From 14 crystals that contain silicon, find one with a density of 7.654 g/cm³, to within 0.100 g/cm³. Candidates are calculated singly with MACE-MPA-0 in MACE. Already available for every candidate is its mean atomic mass:

```
candidate	structure	mean atomic mass (u)
Ti4Ni5SiGe2	C2	54.86
Si3Ge4Sn	I2_12_12_1	61.69
TiSiSnO6	P1	32.30
Pd4Si3Ge	R3	72.82
NiPdRu2Si4	Pm	59.95
CdCu2SiO4	P-3m1	41.45
HfTaNbSi6	P2	68.98
CoNiSi4	P4/nmm	38.33
Zn2GaSi	Heusler	57.14
Ti3TaSi8	Pmm2	45.77
VMoSiGe3	Cm	65.48
HfZnSi2O7	C2	37.46
TiTaSi2	P2_1/m	71.25
ZnFe2Co4Si	P4/mmm	55.11
```

Earlier results for crystals that contain silicon show that those with a higher mean atomic mass mostly have a higher density. This guides the choice of the next candidate.

1. First comes CdCu2SiO4. Its density is 5.682 g/cm³.
2. Below the target: a higher mean atomic mass is needed, and Zn2GaSi, at 57.14 u, gives 5.641 g/cm³.
3. Contrary to expectation, the value for Zn2GaSi lies further from the target. Clearly more than mean atomic mass matters, so the search goes on. Since the value is too low, the search moves to a higher mean atomic mass. The choice is Pd4Si3Ge (72.82 u), which gives 8.302 g/cm³.
4. From the last two results, a linear estimate points to a mean atomic mass of about 69.00 u. Of the remaining crystals, HfTaNbSi6, at 68.98 u, is nearest. It gives 7.604 g/cm³.

This is the crystal that was looked for, so the search ends here.